### Finding a crystal with a set effective hole mass among crystals that contain yttrium

Which of 11 crystals that contain yttrium reaches an effective hole mass of 0.653 mₑ? A deviation of up to 0.030 mₑ is accepted. The candidates are calculated one after the other, using r2SCAN in VASP 6.6.1. Each crystal structure was first relaxed with PBEsol. The present values were calculated afterwards.

The following table gives the band gap of the candidates. These values come from earlier calculations.

```
candidate	band gap (eV)
La3Lu4YO12 (Pm)	4.86
YSc3InN5 (R3m)	0.91
Y2ScGaN4 (C2/m)	1.03
Y2O3 (P-3m1)	4.74
LaYSc2O6 (P4/mmm)	3.03
CaY4CdSe8 (F-43m)	1.77
YNbO4 (P2_1/c)	2.61
LaLu2YO6 (P4/mmm)	2.50
YScGaN3 (Cm)	2.17
CsYCdSe3 (Cmcm)	2.68
Y2InN3 (I4/mmm)	1.20
```

Earlier results for crystals that contain yttrium show a trend. Those with a larger band gap mostly have a larger effective hole mass. This guides the choice of candidates. La3Lu4YO12 is calculated first. It gives 1.151 mₑ. The value lies above the target. So the next candidate should have a smaller band gap. Y2O3 is chosen, at 4.74 eV. Its result is 0.928 mₑ. Too high. The next pick is LaYSc2O6, whose band gap is smaller, at 3.03 eV. It gives 0.717 mₑ. A linear estimate from the last two results gives a band gap of about 2.51 eV. The closest remaining candidate is LaLu2YO6, with 2.50 eV. Its result is 0.661 mₑ. Its value meets the target of 0.653 mₑ within the tolerance. The search stops with this crystal.